Using LAK in VASP, the minimum direct gap is calculated for one candidate after another, in order to find which of 15 crystals that contain lead reaches 3.51 eV within 0.10 eV. The crystal structures had been relaxed with PBE before these calculations. Already known for all candidates is the mean atomic mass, listed in the table below.

| candidate | structure | mean atomic mass (u) |
|---|---|---|
| Pb2TeSe | R-3m | 155 |
| Pb3TeSe2 | Immm | 151 |
| CaTi2PbO6 | Pmm2 | 44 |
| PbZrO3 | cubic perovskite | 69 |
| SnPb2Se3 | P-3m1 | 128 |
| Ti2SnPb3O9 | Pm | 65 |
| ZrAl2PbSe6 | I-42m | 83 |
| HfTi2Pb3O9 | P4mm | 69 |
| NbPb2BiO6 | Amm2 | 81 |
| MgPb4Se4S | I4mm | 120 |
| CaSn2PbO6 | Amm2 | 58 |
| HfTiPb2O6 | P4/mmm | 74 |
| Ti3SnPb2O9 | P4/mmm | 55 |
| Zr2TiPb3O9 | Amm2 | 66 |
| Pb2SeS | R-3m | 131 |

The choice is guided by earlier results for crystals that contain lead: where the mean atomic mass is higher, the minimum direct gap mostly takes a smaller value.

For Ti2SnPb3O9, the first candidate, the calculation gives 2.66 eV.

The result lies below the target. The next choice is therefore CaTi2PbO6, whose mean atomic mass of 44 u is lower. Its result is 3.53 eV.

The search is thus complete: this crystal meets the requirement within the tolerance.